This part of the report searches for the biaxial strain in the (0001) plane that gives Al2AsP (R3m) a minimum direct gap of 1.614 eV, within 0.050 eV, based on calculations with PBEsol in VASP 6.6.1. Only the settings 0, +1.2, +2.4 and +3.6 % were available for the runs.

Starting at 0 %, the calculation returns 2.123 eV.

Run one used an end setting and came out too high. That leaves settings on one side only. Next is +1.2 %, which gives 1.998 eV.

Because the last step was in the right direction but too small, +2.4 % was tried next, further along, and it gives 1.715 eV.

The previous step went the right way without getting far enough, and so the next run at +3.6 %, further on, gives 1.454 eV.

Neither +2.4 % nor +3.6 % meets the tolerance, although the target of 1.614 eV lies between their results and the two settings are neighbours. The closest result is 1.715 eV, from +2.4 %. Drawing a straight line between both results gives about +2.9 % for the target.